### Screening films that contain oxygen for a target ionisation energy

Among 10 films that contain oxygen, we want one with an ionisation energy of 8.621 eV, accepting a deviation of up to 0.200 eV. The candidates are run one by one with LDA in VASP.

Earlier calculations already give the mean nearest-neighbour distance for every candidate. These values are collected here.

| candidate | crystal structure | film | mean nearest-neighbour distance (Å) |
|---|---|---|---|
| AlGaO3(100) | C2/m | 17.3 Å | 1.830 |
| Au4S3O3(100) | C2 | 12.9 Å | 2.083 |
| AgTcO4(001) | I4_1/a | 11.1 Å | 1.831 |
| LiAsO3(11-20) | R-3 | 7.2 Å | 1.800 |
| ScInO3(11-20) | R3c | 5.4 Å | 2.025 |
| BaSrCuBrO2(11-20) | R3m | 8.2 Å | 2.175 |
| MgZnO2(010) | Cm | 4.9 Å | 1.883 |
| SiGeO4(100) | P-42_1m | 8.5 Å | 1.760 |
| LuAl3O6(0001) | – | 9 Å, Lu at the surface | 1.841 |
| ZnSnO3(001) | C2/m | 11.6 Å | 1.929 |

We let earlier results guide the search. For films that contain oxygen, those with a larger mean nearest-neighbour distance have mostly shown a lower ionisation energy.

We started with LuAl3O6(0001), which gives 2.256 eV.

Since the value is too low, we picked SiGeO4(100), which has a smaller mean nearest-neighbour distance of 1.760 Å. The result is 8.712 eV.

This crystal meets the target within the tolerance, so no further candidates were needed after two runs.